r2SCAN calculations in the unnamed plane-wave code, one candidate at a time, are used to find which of 9 crystals that contain tin reaches a density of 7.7 g/cm³ within 0.2 g/cm³. Known values of mean atomic mass for all candidates are given below.

```
candidate	mean atomic mass (u)
CdSnP2 (I-42d)	73.27
Ge3Sn (C2/m)	84.15
TiSnPb2O6 (R3m)	67.70
MgIn2Sn (Cmmm)	93.16
SnPb2Se3 (Immm)	128.34
CoSnF6 (Fm-3m)	36.45
Cd3Ni2Pt2Sn3 (Pm)	120.09
Si6Ge5Sn (P31m)	54.20
Mg4HfSnO8 (C2/m)	37.32
```

Earlier results for crystals that contain tin show that a higher mean atomic mass mostly goes with a higher density, which guides the choice.

For Si6Ge5Sn, the first candidate, the density is 4.1 g/cm³. Since the value lies below the target, we turn to MgIn2Sn, whose mean atomic mass is higher at 93.16 u. It gives 6.2 g/cm³. From a straight line through the last two points, the target lies at a mean atomic mass near 120.99 u. We calculate Cd3Ni2Pt2Sn3 (120.09 u) and obtain 10.6 g/cm³. The search ends without a match. The results so far and the guiding rule place the wanted mean atomic mass between 93.16 u and 120.09 u, but no untried candidate falls in this interval. The closest result is that of MgIn2Sn, at 6.2 g/cm³.